Sought here is the pressure at which Na2Te (antifluorite) attains a minimum direct gap of 2.623 eV, within 0.030 eV, as calculated with PW91 in GPAW. Calculations can only be run at 0, 1.5, 3, 4.5 and 6 GPa.

Starting at 0 GPa, the calculation yields 2.052 eV. Because the opening run already used the outermost setting and came out too low, the search could move in one direction only. The next run used 3 GPa, with the result 2.384 eV. Drawing a straight line through the last two results puts the target near 5.2 GPa, so the next run is at 4.5 GPa. It gives 2.516 eV. According to a straight line through the last two runs, about 5.7 GPa should meet the target. The run at 6 GPa, the closest setting, gives 2.634 eV. With this, the search is complete after four runs.